This section determines, by PBE calculations in GPAW, the pressure for which the minimum direct gap of ZrHfSnO6 (P3m1) is 3.121 eV, within 0.006 eV. No settings other than 0, 2.5, 5 and 7.5 GPa are accessible to calculation.

At 0 GPa, the first run yields 3.037 eV.

The value from the first run was too low, and that run already used an extreme setting. So the search can only go one way. 2.5 GPa comes next and gives 3.081 eV.

Drawing a straight line through the two latest results gives about 4.8 GPa for the target. The run is made at 5 GPa, the nearest available setting, and yields 3.124 eV.

This result lies within the tolerance, and the search ended.

A complete list of the runs, in the order in which they were made, is given in the table below.

| pressure (GPa) | minimum direct gap (eV) |
|---|---|
| 0 | 3.037 |
| 2.5 | 3.081 |
| 5 | 3.124 |